Determination of the share of In replaced by Ga that yields a target band gap in InP (zinc blende)

The question addressed here is at which share of In replaced by Ga the band gap of InP (zinc blende) reaches 1.873 eV, within 0.040 eV. It is answered by r2SCAN calculations in the unnamed code. Calculations can be carried out only at 0, 25, 50, 75 and 100 %.

A first calculation at 0 % gives 1.029 eV. The search began at an extreme of the available settings. The value obtained there was too low, which leaves only settings on one side. Of these, 50 % is taken next and gives 1.359 eV.

The value moved towards the target but not far enough. Continuing in the same direction, the run at 100 % gives 1.845 eV. Since this is within the tolerance, the search terminates here, having required three runs.